A search among films that contain tungsten for a given surface energy

Among 10 films that contain tungsten, a crystal is sought whose surface energy lies within 0.100 J/m² of 1.678 J/m². The surface energy is obtained candidate by candidate from r2SCAN+rVV10 calculations in the unnamed plane-wave code.

Earlier calculations provide the mean nearest-neighbour distance for every candidate, as set out in the following table.

```
candidate     crystal structure    film  mean nearest-neighbour distance (Å)
WO3(100)                 P4/ncc  10.5 Å                                1.777
TaWMo(100)                 I4mm   9.5 Å                                2.658
Ta3WMo2(110)             P4/mmm   9.0 Å                                2.727
AlWO4(110)                 C2/m  14.5 Å                                1.867
NbWMo2(010)                Cmm2   6.8 Å                                2.704
SrW2O6(010)                C2/m   4.4 Å                                1.883
WSiC2(11-20)               P3m1   6.2 Å                                1.876
WMoN2(11-20)               P3m1   5.8 Å                                1.959
RuWN(100)                P4/nmm   7.0 Å                                2.179
TaWC(11-20)                P3m1   7.7 Å                                2.096
```

The choice among the candidates draws on earlier results for films that contain tungsten, in which those with a larger mean nearest-neighbour distance mostly also have a higher surface energy.

The first candidate is WO3(100), whose surface energy comes out as 1.063 J/m². Because the result is too low, a candidate with a larger mean nearest-neighbour distance followed, namely WMoN2(11-20) with 1.959 Å. The calculated value is 1.645 J/m². The result matches the target of 1.678 J/m², so this is the crystal that was looked for.